# Finding the right share of Sn replaced by Ge for a chosen density in Sn2SeS3 (C2)

The question here is which share of Sn replaced by Ge brings the density of Sn2SeS3 (C2) to 3.588 g/cm³, within 0.020 g/cm³. We answer it with r2SCAN calculations in the unnamed code. The choice is limited to the settings that can actually be calculated, namely 0, 25, 50, 75 and 100 %.

A first calculation at 50 % yields 3.682 g/cm³. That is too high, and a single run does not show which way to go, so the next run is at 100 %. It gives 3.509 g/cm³. A straight line through the last two runs reaches the target at about 77 %. The nearest available setting is 75 %, which gives 3.595 g/cm³. That is close enough, and the search ends.

For reference, here are all the runs, in the order they were carried out.

| share replaced (%) | density (g/cm³) |
|---|---|
| 50 | 3.682 |
| 100 | 3.509 |
| 75 | 3.595 |